Which of the crystals that contain bismuth has the wanted minimum optical phonon frequency

We search 11 crystals that contain bismuth for one with a minimum optical phonon frequency of 66.6 cm⁻¹, within 3.0 cm⁻¹. Each candidate is calculated separately with PBEsol in GPAW. We already have the bulk modulus of every candidate from earlier calculations. The table shows them.

| candidate | structure | bulk modulus (GPa) |
|---|---|---|
| AgPd2Bi | Heusler | 132.9 |
| Al4BiAs3 | P3m1 | 62.1 |
| TaNbBi2 | Imm2 | 124.9 |
| AlGa2Bi3 | I-4m2 | 43.1 |
| Al2In2BiP3 | Amm2 | 63.0 |
| Y2PdPtBi2 | R3m | 94.7 |
| BaSrBi | Imm2 | 26.6 |
| RbBiTe2 | P6_3/mmc | 27.5 |
| YNiBi | half-Heusler | 91.4 |
| Al4Bi2SbP | Pmm2 | 54.2 |
| Ca3BiN | Pm-3m | 59.1 |

For crystals that contain bismuth, those with a higher bulk modulus mostly have a higher minimum optical phonon frequency. We use this to choose the next candidate.

The first candidate is AgPd2Bi. Its minimum optical phonon frequency comes out as 106.4 cm⁻¹.

This is too high, so we pick a crystal with a lower bulk modulus: Y2PdPtBi2, at 94.7 GPa. It gives 65.1 cm⁻¹.

This is the crystal we wanted. We stop here.